Calculations with PBEsol in the unnamed plane-wave code are made for one candidate at a time, to find which of 12 crystals that contain molybdenum has a shear modulus of 237.3 GPa within 6.0 GPa. For each candidate, the formation energy from earlier calculations is shown in the table.

```
candidate  structure  formation energy (eV/atom)
ZrHfMo2N4       P2/m                       -1.07
Al5Mo            R32                       -0.24
TiNbRuMo       F-43m                       -0.35
AgMo3         P4/mmm                        0.42
NiPtMo2         Pmm2                       -0.19
Ta2NbWMo2       Cmm2                       -0.08
TiTaAl5Mo     P4/mmm                       -0.26
TaNb4Mo5      P4/mmm                       -0.14
VMoSi4          Cmmm                       -0.56
TiV2MoN4        P3m1                       -1.20
TiAlMo2C2   P6_3/mmc                       -0.54
TiMo            Cmmm                       -0.09
```

For crystals that contain molybdenum, a higher formation energy has mostly been found together with a lower shear modulus. The next candidate is chosen on this basis.

Al5Mo is calculated first and yields 90.8 GPa. The value lies below the target. The next candidate, ZrHfMo2N4, has a lower formation energy (-1.07 eV/atom) and yields 202.7 GPa. This is too low, so a crystal with a lower formation energy is taken next: TiV2MoN4, with -1.20 eV/atom. It gives 234.3 GPa. The crystal sought is thus found after three runs.